For AlCo (CsCl type), we look for the pressure at which the elastic constant C44 equals 179.5 GPa within 1.0 GPa. Each run uses PBEsol in VASP. The calculations cover only the settings 0, 3, 6, 9 and 12 GPa.

A first calculation at 0 GPa returns 152.4 GPa. An extreme setting starts the search, and its result falls short of the target. This leaves candidates on one side only. Among them, 3 GPa comes next and gives 159.6 GPa. From a linear estimate through the last two points, the target lies at about 11.3 GPa. At 12 GPa, the closest available setting, the calculation gives 179.8 GPa. Here the result reaches the target of 179.5 GPa within the tolerance, and the search ends.